In this part I wanted to find out at which pressure the lattice parameter c of Sr2TaBiO6 (Pmm2) reaches 5.3725 Å, within 0.0100 Å. To answer this I ran calculations with PET-OMat-S in UPET. The settings available to me were 0, 2, 4, 6 and 8 GPa, and no others.

My first run, at 0 GPa, gave 5.4766 Å.

Because pressure usually shortens the lattice parameters, and my value was too high, I tried 2 GPa next and obtained 5.4100 Å.

The straight line through the two most recent points meets the target at about 3.1 GPa, so I chose 4 GPa as the nearest possible setting. This gave 5.3467 Å.

Neither 2 GPa nor 4 GPa gives a result within the tolerance of the target, although the target of 5.3725 Å lies between their results and the two settings are neighbours. The best I could get was 5.3467 Å with 4 GPa. A straight line between the two results reaches the target at roughly 3.2 GPa.